The volume per atom of Ni2PbO3 (Cmmm) depends on the pressure. Target: 13.166 Å³, tolerance 0.040 Å³. Each run is an r2SCAN calculation in VASP 6.6.1. Results can be obtained only for 0, 2, 4 and 6 GPa.

Start at 4 GPa. Result: 12.943 Å³. It is known that pressure lowers the volume per atom. The value is too low, so 0 GPa is the next setting. It gives 13.476 Å³. By a straight line through the last two results, the target lies at about 2.3 GPa. Closest setting: 2 GPa. It gives 13.193 Å³. The target was 13.166 Å³. This result is within the tolerance, so the search stops.